Suppose we need the lattice parameter c of Zn2HgSe3 (Immm) to be 11.38 Å, to within 0.02 Å. At which pressure does that happen? Calculations with PET-OMAD-S in UPET can tell us. In this tutorial, the only settings we can run are 0, 2.5, 5 and 7.5 GPa.

The first calculation, at 7.5 GPa, gives 11.24 Å. So far the value is too low. Since pressure usually shortens the lattice parameters, the next setting should lie on the side this points to, so we try 5 GPa. It gives 11.32 Å. From the last two runs, a linear estimate puts the target at roughly 3.1 GPa. We take 2.5 GPa, the nearest available setting, and obtain 11.43 Å. No setting gives a result within the tolerance. The two neighbours 2.5 GPa and 5 GPa have results on either side of the target of 11.38 Å, and 2.5 GPa is the closer of them with 11.43 Å. A straight line between the two results would meet the target at about 3.6 GPa.